**Looking for the strain along [0001] under uniaxial stress that gives TaN (WC type) the wanted density**

Goal for TaN (WC type): find the strain along [0001] under uniaxial stress at which its density reaches 14.579 g/cm³, within 0.020 g/cm³. We calculate this with r2SCAN in the unnamed plane-wave code. The available settings are limited to 0, +1.5, +3 and +4.5 %, and the answer must be sought among these.

We started at 0 % and got 15.033 g/cm³. The value so far is too high. Since stretching a crystal usually lowers its density, the next run uses +3 %, which gives 14.732 g/cm³. Drawing a straight line through the last two points puts the target near +4.5 %. So next is +4.5 %: 14.580 g/cm³. This falls within the tolerance of the target, and the search ends after three runs.